## Finding a crystal with a chosen density among crystals of space group Pm-3m that contain boron

Using VASP with PBEsol, I determine which of 11 crystals of space group Pm-3m that contain boron has a density of 9.0 g/cm³, to within 0.3 g/cm³, by calculating one candidate after another.

Known beforehand is the mean atomic mass of each candidate, as listed here:

| candidate | mean atomic mass (u) |
|---|---|
| GdB6 | 31.73 |
| CaB6 | 14.99 |
| ScRh3B | 72.90 |
| Mg3PbB | 58.18 |
| CeB6 | 29.28 |
| CeRh3B | 91.93 |
| Hf3PbB | 150.70 |
| MgB6 | 12.74 |
| LaPd3B | 93.80 |
| GdAg3B | 98.33 |
| Sc3TlB | 70.01 |

In earlier results for crystals of space group Pm-3m that contain boron, the ones with a higher mean atomic mass have mostly shown a higher density. This guides which candidate I try next. I begin with LaPd3B and obtain a density of 9.5 g/cm³. Since the result exceeds the target, I choose CeRh3B, with a lower mean atomic mass of 91.93 u. It yields 10.5 g/cm³. The result for CeRh3B moved away from the target, against the rule of thumb. The mean atomic mass is clearly not all that counts. I continue the search. With the result above the target, I go to a lower mean atomic mass and calculate ScRh3B (72.90 u). It gives 9.0 g/cm³. With this crystal the target is met, and I end the search after three runs.